# Screening crystals that contain rubidium for a given effective hole mass

The aim is to find, among 11 crystals that contain rubidium, one with an effective hole mass of 1.196 mₑ, to within 0.030 mₑ. Candidates are calculated one after another with PBE, using FLEUR MaX-R8.1. Structural relaxation was done first, with PBEsol, and the calculations here were run on the resulting structures. For each candidate, the band gap is already available from earlier work. The table lists them.

```
candidate   structure  band gap (eV)
RbLuS2           R-3m            2.2
Cs3RbCl4        Im-3m            5.2
Cs2RbI3         P-3m1            3.8
CsRbGe2Cl6     P4/mmm            0.6
RbK2Au3Sb2        R3m            1.0
RbYS2            R-3m            2.3
RbTlO          P4/nmm            0.8
RbLuAsI           R3m            2.0
RbH         rock salt            2.9
CsRbI2          P-3m1            3.9
Rb2KBiF6        Fm-3m            4.8
```

In previous results for crystals that contain rubidium, the effective hole mass is mostly larger when the band gap is larger. That trend guides which candidate to try.

For RbTlO, the first candidate, the result is 1.024 mₑ.

The result is too low. We move to a crystal with a larger band gap, RbK2Au3Sb2 (1.0 eV), which gives 0.444 mₑ.

For RbK2Au3Sb2 the value went the wrong way. This shows that band gap is only a rough guide, and the search continues. Since the value lies below the target, we take Cs2RbI3, whose band gap is larger at 3.8 eV. Its result is 0.889 mₑ.

That is below the target, so the next candidate has a larger band gap: Rb2KBiF6, at 4.8 eV. It gives 1.971 mₑ.

Through the last two results a straight line suggests a band gap near 4.1 eV. CsRbI2, at 3.9 eV, is the nearest of the remaining candidates and gives 1.187 mₑ.

So this crystal meets the target 1.196 mₑ, and no further candidates need to be checked.